### Strain normal to the plane of Ba3Al2Si2 (Immm) as a function of biaxial strain in the (001) plane

PBEsol calculations in GPAW 26.7.0 locate the biaxial strain in the (001) plane that gives Ba3Al2Si2 (Immm) a strain normal to the plane of 0.70 %, within 0.07 %. The available runs cover -1, -0.5, +0.5 and +1 % and no settings in between.

At +1 %, the first run yields -0.66 %. The current result is too low, and a crystal that is stretched in a plane usually gets thinner across it. The search therefore tries +0.5 % next and obtains -0.33 %. The straight line through the two latest runs hits the target at about -1.06 %. We take -1 %, the nearest setting, and obtain 0.66 %. This is close enough to 0.70 % to meet the tolerance, so no further runs follow.